## Screening films with (110) faces for a given electron affinity

To find an electron affinity of 4.41 eV, within 0.10 eV, among 10 films with (110) faces, I ran PBE calculations in VASP for one candidate after another. Before these calculations, the structures were relaxed with a different method, PBEsol.

The table below gives the band gap of the candidates, taken from earlier calculations.

| candidate | crystal structure | film | band gap (eV) |
|---|---|---|---|
| GeSn(110) | zinc blende | 10.8 Å, H-capped | 0.5 |
| C(110) | diamond | 20.1 Å, H-capped | 2.0 |
| Sb4Te3Se3(110) | P-1 | 14.0 Å | 0.4 |
| MgSiN2(110) | I-42d | 4.9 Å | 2.0 |
| PbS(110) | rock salt | 12.5 Å | 1.1 |
| ScPO4(110) | I4_1/amd | 4.7 Å | 4.2 |
| CaHF(110) | half-Heusler | 9.5 Å | 3.8 |
| K2AgF3(110) | – | 11 Å, Ag at the surface | 2.0 |
| GaN(110) | zinc blende | 6.4 Å | 1.7 |
| CdGeP2(110) | I-42d | 8.1 Å | 0.9 |

The choice of the next candidate is guided by earlier results for films with (110) faces, in which a larger band gap mostly coincided with a smaller electron affinity.

For the first candidate, GaN(110), the electron affinity comes out as 4.14 eV.

That is too low, so the next candidate should have a smaller band gap: PbS(110), at 1.1 eV. It gave 3.43 eV.

Contrary to the expected trend, PbS(110) took the result further from the target. The band gap alone does not decide the outcome. Since the result is below the target, I chose a crystal with a smaller band gap, namely GeSn(110) (0.5 eV), which gave 3.91 eV.

Since the result is below the target, I chose a crystal with a smaller band gap, namely Sb4Te3Se3(110) (0.4 eV), which gave 4.45 eV.

The result agrees with 4.41 eV, which identifies this crystal as the one sought.